Calculations with PBE0@PBE in GPAW were performed for one candidate at a time, to identify which of 10 crystals that contain cadmium has a band gap of 1.801 eV within 0.060 eV. The structures used in these calculations had previously been relaxed with r2SCAN. The following table lists the known mean atomic mass of each candidate.

| candidate | mean atomic mass (u) |
|---|---|
| K4CdAs2 (R-3m) | 59.8 |
| Cd2HgSeS2 (Imm2) | 94.8 |
| Mg2CdGe3O6 (Cm) | 39.6 |
| Cd4SeS3 (P3m1) | 78.1 |
| Cd3HgS4 (Cm) | 83.3 |
| ZnCd2Br4F2 (P4/mmm) | 72.0 |
| Zn3CdO4 (Amm2) | 46.6 |
| Cd4SeS3 (P-43m) | 78.1 |
| Cd3TeSe2 (P6_3mc) | 103.8 |
| CdMoSnO6 (P312) | 47.0 |

Among crystals that contain cadmium, a higher mean atomic mass has mostly gone with a smaller band gap in earlier results, and the selection was made accordingly.

First, ZnCd2Br4F2 was calculated. The result is 3.244 eV. This is above the target, so a crystal with a higher mean atomic mass was chosen next: Cd3TeSe2, whose mean atomic mass is 103.8 u. It gives 1.535 eV. Linear estimate: a mean atomic mass of about 98.9 u. Nearest remaining candidate: Cd2HgSeS2, with 94.8 u. Result: 1.819 eV. With this result within the tolerance, the search is complete. It required three runs.